This study identifies, by calculation, the biaxial strain in the (001) plane required for the effective hole mass of CaLi2GeO4 (I-42m) to equal 2.8 mₑ within 0.1 mₑ. All runs use r2SCAN+rVV10 as implemented in VASP. Runs are available exclusively at -1.5, -1, -0.5 and 0 %, and no intermediate settings were examined.

The first calculation, at 0 %, gives 2.1 mₑ.

The starting setting lay at the end of the available range and produced a value that was too low. Only settings on one side are thus admissible, and -0.5 %, tested next, gives 2.2 mₑ.

The direction of the last step was correct but its size too small. Continuing to -1 % gives 2.5 mₑ.

A linear estimate based on the last two runs places the target near -1.50 %. The closest setting available is -1.5 %, which yields 2.7 mₑ.

This value meets the target within the tolerance, and no further calculations are required.